At which pressure does the Fermi velocity of CoRh (R-3m) come to 3.579 ×10⁵ m/s, to within 0.007 ×10⁵ m/s? Calculations with PBEsol in SIESTA are used to answer this. Calculations are available only at the following settings: 0, 4, 8 and 12 GPa.

The initial setting is 0 GPa, and the corresponding result is 3.556 ×10⁵ m/s.

At the extreme setting used first, the value was too low. This leaves only the settings on one side to be tried. The run at 4 GPa gives 3.593 ×10⁵ m/s.

Between the neighbouring settings 0 GPa and 4 GPa the result passes the target of 3.579 ×10⁵ m/s, but neither setting comes within the tolerance. The setting 4 GPa gives the closest value, 3.593 ×10⁵ m/s. Interpolating linearly, the target would be reached at roughly 2.5 GPa.